This search sought the strain along [001] under uniaxial stress giving Mg2GaAgTe4 (I-42m) a volume per atom of 30.78 Å³, within 0.01 Å³. All runs used LDA with VASP. Runs were possible only at 0, +1.5, +3 and +4.5 %.

The first run, at +3 %, gave 30.87 Å³. The last value came out too high. As stretching a crystal usually gives it more volume, the appropriate side was clear, and 0 % produced 30.68 Å³.

A linear estimate from the last two runs put the target near +1.6 %. The run at +1.5 %, the closest setting available, gave 30.78 Å³. As this lay within the tolerance, the search stopped here, having used three runs.